Our target is an ionisation energy of 6.064 eV for Mg2CdHgTe4 (P3m1), with a tolerance of 0.010 eV. The quantity to vary is the thickness of a film with (11-20) faces. Calculations are done with HSE06 in VASP 6.6.1. The calculations are limited to the settings 4.6, 6.9, 9.2 and 11.4 Å.

Step 1: run at 9.2 Å. The value is 5.919 eV. The result is below the target. To learn which way the value moves, we run at 11.4 Å. This gives 5.796 eV. The last step went the wrong way. We therefore try 6.9 Å, on the other side. This gives 5.930 eV. The direction is correct. The step was too small, so we try 4.6 Å. This gives 6.063 eV. The result at 4.6 Å, 6.063 eV, is close enough to 6.064 eV. We stop after four runs.